The question taken up next concerns Hf3Ti5Si8 (Pmm2): which pressure gives it a volume per atom of 13.548 Å³, to within 0.100 Å³? It is settled by calculations with PBEsol in VASP. Calculations are available at 0, 5, 10 and 20 GPa and at no other settings.

A first calculation is made at 10 GPa and returns 14.240 Å³.
So far the result is too high. It is known that pressure lowers the volume per atom, and this points the search toward 20 GPa. The value there is 13.528 Å³.
This meets the target: at 20 GPa, the value is 13.528 Å³, after two runs in total.